### Searching crystals that contain antimony for a target density of states near the Fermi level

The question is which of 10 crystals that contain antimony reaches a density of states near the Fermi level of 0.672 states/eV per atom, within 0.020 states/eV per atom. I compute the candidates one by one with r2SCAN+D4 in VASP 6.6.1. The calculations start from structures previously relaxed with PBE+D3(BJ).

Below, the candidates are listed with their known mean atomic mass.

| candidate | structure | mean atomic mass (u) |
|---|---|---|
| B3SbN4 | Pmm2 | 26 |
| GaSbTeSe2 | Pm | 95 |
| Zn2SbBr | P3m1 | 83 |
| AuSbSeS | R3m | 107 |
| BiSbTe4 | P-6m2 | 140 |
| CuSbI2Cl2 | P3m1 | 85 |
| In3SbTe6 | R3m | 123 |
| GaSbTe2Se | R3m | 105 |
| AlBSbN | Pmm2 | 43 |
| LaSbTe4 | P-6m2 | 129 |

My choice was guided by earlier results for crystals that contain antimony. In these, a higher mean atomic mass mostly comes with a higher density of states near the Fermi level.

My first calculation is for CuSbI2Cl2 and gives 0.644 states/eV per atom. To bring the value up, I pick GaSbTeSe2, with a higher mean atomic mass (95 u), and get 0.294 states/eV per atom. Contrary to the rule of thumb, GaSbTeSe2 took the value further from the target. The mean atomic mass clearly does not decide everything, and I go on. Since the value is below the target, I choose BiSbTe4, whose mean atomic mass is higher at 140 u. Its result is 0.665 states/eV per atom. It matches the target of 0.672 states/eV per atom, so the search ends with this crystal.